For BaSnO3 (cubic perovskite), the pressure is changed until the elastic constant C11 comes to 289.99 GPa, within 8.00 GPa. Method: PBEsol. Program: Quantum ESPRESSO. Runs are available only at 0, 5, 10 and 20 GPa.

Starting at 10 GPa gives 368.39 GPa. That is too high. One run does not show which way to go. A second run is made at 0 GPa. It gives 285.04 GPa. This is within the tolerance. The search ends.